The aim was a density of 7.490 g/cm³ for ZrZn2 (cubic Laves), within 0.005 g/cm³, by varying the strain along [001] under uniaxial stress. Calculations used r2SCAN in the unnamed plane-wave code. Only -3, -2, -1 and 0 % are available as settings for the runs.

The run at 0 % gives 7.460 g/cm³. It is known that stretching a crystal usually lowers its density. The result so far was too low, so the next setting was −2 %. This gave 7.522 g/cm³.

A straight line through the last two runs reaches the target at about −1.0 %. The nearest available setting is −1 %, which gives 7.491 g/cm³. The target was 7.490 g/cm³, and this result is within the tolerance. The search ended after three runs.